This search looks for a density of 12.32 g/cm³, within 0.30 g/cm³, among 8 crystals of space group Pmmm. Each candidate is calculated in turn with PBE in Quantum ESPRESSO 7.5.

We list the candidates together with their known mean atomic masses.

| candidate | mean atomic mass (u) |
|---|---|
| CoRuMo2Si2 | 68 |
| ZrSi2PbO8 | 40 |
| Mn6CuPt5 | 114 |
| HfTa3C4 | 96 |
| TaInB4 | 57 |
| TaNb3O8 | 49 |
| BaSrTiNbO6 | 46 |
| Ni2CuIr | 93 |

The choice of candidates follows a trend in earlier results for crystals of space group Pmmm. There, a higher mean atomic mass mostly comes with a higher density. The search begins with HfTa3C4. Its density is 13.90 g/cm³. The value lies above the target, so we move to a lower mean atomic mass. Ni2CuIr has 93 u and gives 12.74 g/cm³. This exceeds the target. The next candidate has a lower mean atomic mass. We choose CoRuMo2Si2, with 68 u, which yields 7.31 g/cm³. The search ends without a match. The results so far and the search rule place the wanted crystal at a mean atomic mass between 68 u and 93 u. No untried candidate has a mean atomic mass in that range. The closest result was that of Ni2CuIr, at 12.74 g/cm³.